We look for the biaxial strain in the (0001) plane that brings the mean nearest-neighbour distance of YAlGaInO6 (R3) to 1.959 Å within 0.001 Å, using r2SCAN in the unnamed code. Only -0.5, 0, +0.5 and +1 % are available as settings for the runs.

A first run at 0 % returns 1.965 Å. The current result is too high. We use the fact that stretching a crystal usually moves its atoms apart and choose -0.5 % as the next setting. This run gives 1.960 Å. We accept this result, since it falls within the tolerance around the target 1.959 Å. The search ends after two runs.